Target: a minimum direct gap of 1.04 eV for Mo2Te3Se (P3m1), within 0.01 eV. The strain along [0001] under uniaxial stress is varied in GLLB-SC runs with GPAW. The structures were relaxed beforehand with rev-vdW-DF2, a different method. We can run at -1.6, -0.8, 0, +0.8 and +1.6 % only.

The first run, at 0 %, gives 1.11 eV.

That is too high, and one run does not show which way to go, so a second run follows at -0.8 %: 1.07 eV.

Drawing a straight line through the last two results puts the target near -1.40 %. The closest available setting is -1.6 %, which gives 1.04 eV.

This meets the target of 1.04 eV within tolerance, and no further runs are needed.